This section determines the share of In replaced by Sn at which the lattice parameter a of In4Sb3As (P-43m) reaches 6.5375 Å, within 0.0030 Å. The question is answered by calculations with PET-OMat-S in UPET. Calculations can be performed only at the following settings: 0, 6.25, 12.5 and 25 %.

The search begins at 12.5 %, where the result is 6.5534 Å. This value is too high, and a single run does not indicate in which direction to proceed. A second run is therefore made at 6.25 %, giving 6.5381 Å. The value falls within the accepted tolerance, which brings the search to an end after two runs.